For 12 crystals of space group R-3m, the aim was to find one with a Young's modulus of 214.61 GPa, within 10.00 GPa. The Young's modulus was obtained one candidate at a time, with PET-MAD-S 1.6 in UPET. From earlier calculations, the following values of mean nearest-neighbour distance are available for the candidates:

```
candidate	mean nearest-neighbour distance (Å)
Zr5Al2C3	2.442
Ti3PtS8	2.412
Ta2Nb2MoC5	2.219
Li7Ag2N3	2.047
Ta4V3C7	2.154
Ta2SiC	2.310
Zr3Si3N8	1.893
Cs2Rb2PCl	3.442
MgSn2Bi2	3.065
Y2CF	2.498
La2PN	2.745
Sc2Al2InN5	2.147
```

Earlier results for crystals of space group R-3m show that those with a larger mean nearest-neighbour distance mostly have a lower Young's modulus, and this was used to guide the choice of candidates.

The first calculation was done for Sc2Al2InN5 and gave a Young's modulus of 370.17 GPa. Too high a result was obtained, and the next candidate, La2PN, was picked for its larger mean nearest-neighbour distance of 2.745 Å. Its result is 121.44 GPa. From a straight line through the last two results, a mean nearest-neighbour distance of about 2.521 Å would be needed. Y2CF, with 2.498 Å, is the closest of those left and gave 144.82 GPa. Too low, so the search moved to a smaller mean nearest-neighbour distance, choosing Ta2Nb2MoC5 at 2.219 Å. It gave 331.53 GPa. A linear estimate from the last two results places the target at a mean nearest-neighbour distance of about 2.394 Å. The nearest remaining candidate is Ti3PtS8, at 2.412 Å, which gave 74.11 GPa. The last two results, joined by a straight line, reach the target at a mean nearest-neighbour distance of about 2.307 Å. The candidate nearest to this, Ta2SiC (2.310 Å), gave 216.18 GPa. With this value the target of 214.61 GPa is reached within the tolerance, and this crystal was taken as the answer after six runs.